It is to be determined at which shear strain between [001] and [010] the minimum direct gap of Si3GeC4 (Cm) reaches 2.665 eV, within 0.007 eV. This is answered by calculations with PBEsol in Quantum ESPRESSO. Runs are restricted to the settings 0, +1.5, +3 and +4.5 %.

A first calculation at +3 % yields 2.614 eV.

With the value too low and the direction unknown, the next run is placed at +4.5 %, where 2.556 eV is found.

A linear estimate places the target at about +1.7 %. Since +1.5 % is the nearest setting available, the next run is made there, with a result of 2.661 eV.

This result is accepted as within the tolerance, and the search is concluded.